Searching crystals of three elements for a wanted minimum direct gap

We look among 11 crystals of three elements for one with a minimum direct gap of 3.8 eV, within 0.2 eV. Each candidate is calculated separately with HSE06 in VASP. Each crystal structure was first relaxed with PBEsol, and the calculations started from these geometries.

Below is the mean atomic mass of each candidate, known before the search starts.

```
candidate          mean atomic mass (u)
In3AsP2 (Imm2)                    80.22
GaBN2 (P3m1)                      27.14
AlIn3As4 (Cm)                     83.89
SrBrF (P6_3/mmc)                  62.17
SrHfO3 (P6_3/mmc)                 62.82
Li2SiO3 (Cmc2_1)                  14.99
Hf3TiO8 (P-4m2)                   59.28
Pb5TeS4 (I-4m2)                  129.18
HfZnO3 (R32)                      58.37
AlGa2N3 (I-4m2)                   34.74
GaIn4P5 (Imm2)                    68.39
```

For crystals of three elements, earlier results suggest a simple rule: a higher mean atomic mass usually means a smaller minimum direct gap. We let this rule steer the search.

For Pb5TeS4, the first crystal we calculate, the minimum direct gap is 0.9 eV. As the value falls short of the target, the next candidate is chosen with a lower mean atomic mass. This is In3AsP2 (80.22 u), which yields 1.1 eV. The result is below target, so AlGa2N3, with a lower mean atomic mass of 34.74 u, is next. It gives 3.8 eV. That makes it the crystal we set out to find.